The question is which biaxial strain in the (0001) plane gives Nb4PC2S (P-6m2) a strain normal to the plane of 1.3 %, with a tolerance of 0.2 %. Runs with PBE in VASP settle it. Our calculations admit no settings other than -2.4, -1.2, +1.2 and +2.4 %.

The first run, at -2.4 %, gives 2.4 %. The value so far is too high. Since a crystal that is stretched in a plane usually gets thinner across it, the next run moves to -1.2 %, which gives 1.2 %. With 1.2 % at -1.2 %, we reach the target. The search takes two runs in all. To reach exactly 1.3 %, interpolation between the runs suggests about -1.30 %.